Searching crystals that contain yttrium for a target mean nearest-neighbour distance

We searched 12 crystals that contain yttrium for a mean nearest-neighbour distance of 2.322 Å within 0.030 Å, calculating one candidate at a time with r2SCAN in VASP.

Known values of the mean atomic mass for the candidates:

```
candidate     structure  mean atomic mass (u)
Y4P2Se3           P-6m2                 72.72
YAg2             P6/mmm                101.55
Y2CdP2Br2           R3m                 73.14
Y2Sc2AlInAs6       P2/m                 71.59
LaYAl2O6          I-42m                 37.78
YAlIn2N4           C2/m                 50.19
YRu3B2           P6/mmm                 68.96
Y12SiO20            I23                 42.88
La3Y3Ta2O14          C2                 57.70
LuYAl2O6             R3                 41.38
Y2CuPSe2          I-4m2                 71.71
YScAlN3            Amm2                 33.81
```

For crystals that contain yttrium, earlier results mostly pair a higher mean atomic mass with a larger mean nearest-neighbour distance, and this guides the search. The search begins with Y4P2Se3, at 2.811 Å. Above the target, hence Y12SiO20 next, whose mean atomic mass of 42.88 u is lower. Result: 2.106 Å. By a straight line through the last two results, the target lies at a mean atomic mass of about 52.02 u. The closest remaining crystal, YAlIn2N4 (50.19 u), gives 2.217 Å. The last two results, joined by a straight line, suggest a mean atomic mass of roughly 57.10 u. The remaining candidate nearest to it, La3Y3Ta2O14 at 57.70 u, yields 2.119 Å. The result for La3Y3Ta2O14 moved away from the target, against the rule of thumb, so the mean atomic mass is not all that counts. The search continues. Since the value is too low, we pick YRu3B2 with its higher mean atomic mass (68.96 u) and obtain 2.327 Å. This lies close enough to the target of 2.322 Å, which makes this crystal the answer.